The goal is the biaxial strain in the (111) plane that brings the volume per atom of Ir (fcc) to 14.160 Å³, with a tolerance of 0.020 Å³. The runs use MEAM in LAMMPS. The available runs cover -0.75, 0, +0.75 and +1.5 % and no other settings.

At +1.5 %, the first calculation yields 14.468 Å³. Because stretching a crystal usually gives it more volume, a result that is too high points to +0.75 % as the next setting. That run gives 14.312 Å³. A straight line through the two latest results meets the target near +0.02 %, so the next run uses 0 % and returns 14.156 Å³. With 14.156 Å³ at 0 %, the result falls within tolerance, and the search stops after three runs.